# Biaxial strain in the (001) plane required for a chosen density in LiCo3O6 (C2/m)

The aim is to find the biaxial strain in the (001) plane at which LiCo3O6 (C2/m) has a density of 4.73 g/cm³ to within 0.01 g/cm³, using vdW-DF-C09 in SIESTA 5.4.2. The settings open to us are limited to -2, -1, 0, +1 and +2 %.

Starting at -1 %, we obtain 4.90 g/cm³.

Stretching a crystal usually lowers its density, as is well established. With the value too high, the search moves to 0 % and obtains 4.84 g/cm³.

A straight line through the last two runs reaches the target at about +1.8 %. The nearest available setting is +2 %, which gives 4.72 g/cm³.

That meets the tolerance, and the search finishes after three runs.